At which biaxial strain in the (110) plane does the density of FeNi3 (Cu3Au type) reach 8.569 g/cm³, within 0.020 g/cm³? Calculations with SevenNet-l3i5 in SevenNet 0.13.0 answer this. Runs are available only at 0, +0.8, +1.6 and +2.4 %.

Starting at +1.6 % gives a value of 8.522 g/cm³. It is known that stretching a crystal usually lowers its density. The value so far being too low, 0 % was chosen next and gave 8.697 g/cm³. A straight line through the last two runs reaches the target at about +1.17 %. The nearest available setting, +0.8 %, gives 8.610 g/cm³. Between the adjacent settings +0.8 % and +1.6 %, the result passes the target of 8.569 g/cm³. Both values miss the tolerance. The best available is +0.8 %, giving 8.610 g/cm³. Interpolating linearly, the target would be reached at about +1.17 %.